Effect of strain along [010] under uniaxial stress on the transverse strain of TaSeN (P2_1/c)

At which strain along [010] under uniaxial stress does the transverse strain of TaSeN (P2_1/c) reach 0.29 %, within 0.06 %? Calculations with r2SCAN in VASP answer this. Values are available at -1.6, -0.8, +0.8 and +1.6 %. Other settings have no entries.

Run 1 is at +0.8 %. The result is −0.33 %. The value so far is too low. Since a crystal that is stretched in one direction usually shrinks across it, the next run uses −1.6 %. It gives 0.64 %. A linear estimate from the last two runs gives about −0.73 %. We run at the nearest setting, −0.8 %, and get 0.30 %. That is within the tolerance. In total the search took three runs.